## Finding the pressure that gives ZnSnO3 (R32) the wanted lattice parameter c

At which pressure does the lattice parameter c of ZnSnO3 (R32) reach 14.06 Å, within 0.03 Å? I answer this question with SevenNet-0 calculations in SevenNet. The settings at which I am able to carry out runs are 0, 5, 10 and 15 GPa.

The first run, at 0 GPa, gives 14.42 Å. My result is too high at this point. Since pressure usually shortens the lattice parameters, the next setting should be 10 GPa. It gives 14.05 Å. This is within the tolerance, so the search ends here.